The question is which of 16 crystals that contain niobium reaches a formation energy of -2.4270 eV/atom, within 0.1000 eV/atom. Candidates are calculated one after another using r2SCAN in VASP 6.6.1. Known mean nearest-neighbour distance of the candidates, taken from earlier calculations:

| candidate | mean nearest-neighbour distance (Å) |
|---|---|
| Ti2NbVSi4 (Pmmm) | 2.546 |
| Lu2TaNbO8 (P2) | 1.967 |
| HfTaNb2N4 (P3m1) | 2.230 |
| HfTa2NbC4 (Pmm2) | 2.237 |
| Hf3Ti2NbN6 (C2/m) | 2.179 |
| TaNb5As6 (P-6m2) | 2.626 |
| Ta2NbAlCN3 (Pmm2) | 2.116 |
| BaCa3Nb2Al2O12 (I4mm) | 2.058 |
| Zr3NbMo2N6 (Cm) | 2.200 |
| LaNbPb2O6 (Pmm2) | 2.083 |
| Nb4VC2N3 (P-6m2) | 2.207 |
| TaNbVC3 (P-3m1) | 2.175 |
| TiNb4Ru5 (P4/mmm) | 2.714 |
| NbNF (Pmn2_1) | 1.982 |
| TaNb4N5 (C2/m) | 2.165 |
| TaNb4N5 (Cm) | 2.225 |

The choice follows earlier results for crystals that contain niobium: those with a larger mean nearest-neighbour distance mostly have a higher formation energy as well. Starting with Hf3Ti2NbN6: -1.8428 eV/atom. Since the value is too high, BaCa3Nb2Al2O12 is tried next for its smaller mean nearest-neighbour distance of 2.058 Å. It gives -3.2368 eV/atom. A straight line through the last two results puts the target at a mean nearest-neighbour distance of about 2.128 Å. Of those left, Ta2NbAlCN3 comes nearest (2.116 Å) and gives -0.9599 eV/atom. A linear estimate from the last two results points to a mean nearest-neighbour distance near 2.079 Å. The closest remaining candidate is LaNbPb2O6, at 2.083 Å, which gives -2.4367 eV/atom. This is the crystal sought, and the search ends.